## Finding the biaxial strain in the (0001) plane that gives GeSn3C2 (P6_3mc) the density we want

Suppose we want the density of GeSn3C2 (P6_3mc) to be 6.583 g/cm³, give or take 0.010 g/cm³. What biaxial strain in the (0001) plane is needed? Calculations with r2SCAN, using GPAW 26.7.0, will tell us. Each calculation has to use one of the settings listed here: -2.25, -1.5, -0.75 and 0 %.

We begin at 0 %, which gives 6.356 g/cm³.
So far the value is too low. Since stretching a crystal usually lowers its density, the next setting to try is −0.75 %, which gives 6.433 g/cm³.
Fitting a straight line to the last two runs puts the target at about −2.21 %. Running at the nearest available setting, −2.25 %, we obtain 6.589 g/cm³.
The result is close enough to the target value of 6.583 g/cm³, so no further runs are needed.